For NiCu4AgSn2 (Pm), the biaxial strain in the (010) plane giving a density of 9.171 g/cm³, within 0.010 g/cm³, was sought. The runs used MACE-MPA-0 in MACE 0.3.16. Runs were available for -0.8, 0, +0.8 and +1.6 %, and only for these.

Starting at 0 %, the calculation returned 9.140 g/cm³. -0.8 % was run next and gave 9.207 g/cm³. It lay on the side indicated by physics, since stretching a crystal usually lowers its density and the value so far had been too low. The closest result was 9.140 g/cm³, obtained with 0 %. No setting fell within the tolerance: the neighbouring settings -0.8 % and 0 % gave results on either side of 9.171 g/cm³, and a straight line between them reached it at about -0.37 %.